**Searching films that contain silicon for a target ionisation energy**

This search goes through 12 films that contain silicon to find one with an ionisation energy of 4.2 eV within 0.1 eV. Candidates are calculated one by one using PBE in SIESTA. All structures used here were first relaxed with PBEsol. For each candidate, the band gap is known from previous calculations:

```
candidate         crystal structure                              film  band gap (eV)
Si2Sn(11-20)                   P3m1                   8.2 Å, H-capped            1.2
ZrSiC2(11-20)                   R3m                             9.9 Å            0.8
SiGeSn(100)                    C2/m                  18.7 Å, H-capped            0.2
Al2SiGeO7(010)                   Cm                             7.9 Å            2.8
TaSiC2(11-20)                   R3m                             6.4 Å            0.2
Si3Br(111)                        –  9 Å, H-capped, Br at the surface            0.9
CdSiTeC(11-20)                 P3m1                             3.9 Å            1.5
Si2GeSnC2(11-20)               P3m1                             7.0 Å            0.0
Si3GeSnC3(11-20)                R3m                             6.7 Å            0.2
Ga2SiGeO7(010)                   Cm                             4.1 Å            1.8
Mg2SiSnN4(100)                  I-4                             9.4 Å            0.2
Si2P2S(010)                  Cmc2_1                             6.3 Å            0.9
```

For films that contain silicon, earlier results suggest that the band gap and the ionisation energy rise together: a larger band gap mostly means a higher ionisation energy. The choice of candidate follows this rule.

The search begins with Mg2SiSnN4(100). Its ionisation energy is 4.9 eV. Since the result is too high, the next candidate should have a smaller band gap. We take Si2GeSnC2(11-20) (0.0 eV) and get 4.3 eV. That matches the target within the tolerance, and the search ends with this crystal.